Goal of this workflow: among 8 crystals of space group P6/mmm, find one whose density is within 0.30 g/cm³ of 7.16 g/cm³. The candidates are calculated one at a time in the unnamed code at the r2SCAN level.

For every candidate the mean atomic mass is known in advance, as shown here.

```
candidate,mean atomic mass (u)
Sb,121.8
InW2,160.8
CdO2,48.1
ZnS,48.7
Os2C,130.8
Pd,106.4
Ru2Si,76.7
Cu,63.5
```

Earlier results for crystals of space group P6/mmm show that those with a higher mean atomic mass mostly have a higher density. This guides which candidate to try next.

For Os2C, the first candidate, we get 16.32 g/cm³. The result is above the target. Next is CdO2, whose mean atomic mass is lower at 48.1 u, and it comes out at 7.16 g/cm³. This crystal meets the target within the tolerance. The search took two runs in total.